### Selection of a crystal by minimum direct gap from crystals that contain selenium

Among 11 crystals that contain selenium, one with a minimum direct gap of 2.146 eV, within 0.080 eV, was sought. Candidates were calculated one after another with r2SCAN in VASP. The formation energy of each candidate was known from earlier calculations and is listed below.

```
candidate    structure  formation energy (eV/atom)
Hg2PbTe2Se        Imm2                     -0.2259
MgZnSe2             Cm                     -1.1481
NaPSe2            C2/m                     -0.5800
Mg2TeSe           R-3m                     -1.1868
Cd4Te2SeS          R3m                     -0.6325
RbSe3Br            R3m                     -0.4847
Cd3Te2Se          C222                     -0.5180
Mg3Zn2CdSe6       P3m1                     -1.1231
Ge6TeSe5          C2/m                     -0.1133
Ca2MgSe3          Immm                     -1.9998
Cs2Se3          Cmc2_1                     -0.9963
```

For crystals that contain selenium, earlier results indicated that the minimum direct gap was mostly smaller when the formation energy was higher. Candidates were picked on that basis.

The first candidate was Cs2Se3, with a calculated minimum direct gap of 1.125 eV.

Since the value fell short of the target, Ca2MgSe3 was chosen for its lower formation energy of -1.9998 eV/atom. Its result was 3.175 eV.

Above target, so the search moved to a higher formation energy: Mg2TeSe (-1.1868 eV/atom) gave 1.923 eV.

Search outcome: no match after three runs. Expected formation energy of the wanted crystal, from the data and the search rule: -1.9998 eV/atom to -1.1868 eV/atom. Untried candidates in that range: none. Closest result: Mg2TeSe, 1.923 eV.